My target is a volume per atom of 12.530 Å³ for HfSiC2 (P3m1), with a tolerance of 0.020 Å³. I vary the pressure and calculate each setting with PBEsol in VASP. I have set up calculations at 0, 2, 4 and 6 GPa only. Settings between these values are not possible.

I started at 0 GPa, which gives 12.959 Å³. The value so far was too high. Since pressure lowers the volume per atom, I moved to 2 GPa, on the side this points to, and obtained 12.813 Å³. The linear estimate from the last two runs is about 5.9 GPa. At 6 GPa, the nearest setting I can use, the result is 12.542 Å³. Since this is within the tolerance, no further runs were needed.